At which strain along a shortest lattice vector under uniaxial stress does the film height of TiCl3 (single layer) reach 2.97 Å, within 0.01 Å? This question is answered by calculations with PET-OMat-S in UPET 0.3.1. Runs are available at 0, +1, +2 and +4 % and at no other settings.

The first run, at +1 %, gives 2.94 Å. This is too low. Since a single run does not show in which direction to proceed, a second run is made at 0 %. It gives 2.82 Å. This is further from the target than before. A run on the opposite side, at +4 %, yields 2.99 Å. Since the results at +1 % and +4 % enclose the target, +2 % is chosen next. The value there is 2.96 Å. Since this is within the tolerance, the search is complete. Exactly 2.97 Å would be expected at about +2.67 %, by interpolation between the runs.